The aim is to find the pressure that gives CF4 (C2/c) a minimum direct gap of 10.3 eV, to within 0.1 eV. We run calculations with SOGGA in VASP to find it. The structures used here come from an earlier relaxation with HSE06+D3. Only the following settings are possible for the runs: 0, 2, 4 and 8 GPa.

The first run is at 0 GPa. It gives 9.4 eV. The search started at one end of the range, and the result was too low. That leaves only the settings on one side. I chose 4 GPa for the next run. The result was 10.0 eV. The last change was in the right direction. It was not enough, so we go on to 8 GPa. This gives 10.3 eV. This is within the tolerance of the target, so the search ends.